Using PBEsol in VASP, we went through 11 crystals that contain tin one candidate at a time, looking for one with a density of 12.92 g/cm³, within 0.30 g/cm³.

For guidance we list the known mean atomic mass of each candidate:

```
candidate,structure,mean atomic mass (u)
Li2Ga2SnAs,P3m1,57.8
Al4SiSnO10,Amm2,25.9
HgSnH2O4,Pmc2_1,48.2
CdSnSe,Cmme,103.4
Ca3SnS,Pm-3m,54.2
Zr2GeSnO8,Amm2,41.8
Ge4SnS5,R3m,57.0
Ta2InSnS4,P-6m2,90.5
Ga4SnO8,C2/m,40.4
AgAuPd2Sn2,P-3m1,125.9
HfRu2Sn,Heusler,124.8
```

We are guided by earlier results for crystals that contain tin, in which a higher mean atomic mass mostly came with a higher density.

First in line is Zr2GeSnO8. Its density is 6.30 g/cm³.

The value lies below the target, so we move to HfRu2Sn, whose higher mean atomic mass of 124.8 u should help. It gives 12.86 g/cm³.

This is close enough to 12.92 g/cm³ to satisfy the tolerance, and we take this crystal as the result.